# Searching crystals of four elements for a crystal with a chosen formation energy

One of 12 crystals of four elements is wanted with a formation energy of −2.05 eV/atom, within 0.08 eV/atom. Candidates are calculated one at a time with PBEsol, using VASP 6.6.1.

Earlier calculations already provide the volume per atom of each candidate, listed in the table below.

```
candidate,volume per atom (Å³)
TiCrNi2Sb2 (R3m),16.778
ZnCdCuO3 (P3m1),12.924
HfAl2PbO6 (I-42m),10.259
MnMoB2O6 (R-3),9.525
CaLaNi2O6 (Fm-3m),10.482
Nb3AlCuMo3 (R3),15.582
Al2In4SbP5 (Cm),24.970
Nb3Au2TeS6 (P-62m),18.527
HfSnPb2O6 (Fm-3m),13.675
CsGeI2Br (Pmm2),38.456
Al2Sb4As3N3 (P3m1),20.664
NbGaCS (R3m),13.385
```

The choice is guided by a trend seen in earlier results for crystals of four elements: those with a larger volume per atom mostly have a higher formation energy as well.

1. To start with, ZnCdCuO3 is calculated and gives −0.93 eV/atom.
2. That is too high, so the next candidate should have a smaller volume per atom: MnMoB2O6, with 9.525 Å³. It gives −2.02 eV/atom.

This result is close enough to the target of −2.05 eV/atom, which makes this crystal the one sought.